## Finding a crystal with a chosen maximum zone-centre phonon frequency without LO shift among crystals of space group C2/c

A maximum zone-centre phonon frequency without LO shift of 411 cm⁻¹, to within 30 cm⁻¹, is sought among 11 crystals of space group C2/c. Each candidate in turn is calculated with PET-OMat-S in UPET 0.3.1. Values of the volume per atom for all candidates, obtained in earlier calculations, are collected in the table below.

```
candidate    volume per atom (Å³)
VWN2                         9.53
Li5ZrP3                     17.81
NaLiC2                      15.06
LaTaO4                      14.07
In2AuSn2                    25.90
Na2Ni3P2Cl2                 18.36
PdAs2                       20.55
HfSiGe                      17.08
Li5HfP3                     17.58
Sc2AlN3                     10.62
CdNiSi2O6                   11.53
```

For crystals of space group C2/c, previous results indicate that the volume per atom and the maximum zone-centre phonon frequency without LO shift tend to move in opposite directions, a larger volume per atom mostly accompanying a lower maximum zone-centre phonon frequency without LO shift. The next candidate is chosen with this in mind.

First, PdAs2 is calculated, giving a maximum zone-centre phonon frequency without LO shift of 249 cm⁻¹.

That falls short, so the next candidate is Li5ZrP3, with a smaller volume per atom of 17.81 Å³. The calculation gives 443 cm⁻¹.

A straight line through the last two results puts the target at a volume per atom of about 18.26 Å³. Of the candidates left, Na2Ni3P2Cl2 comes closest (18.36 Å³), and it gives 424 cm⁻¹.

This crystal matches the target within the tolerance and is the one sought.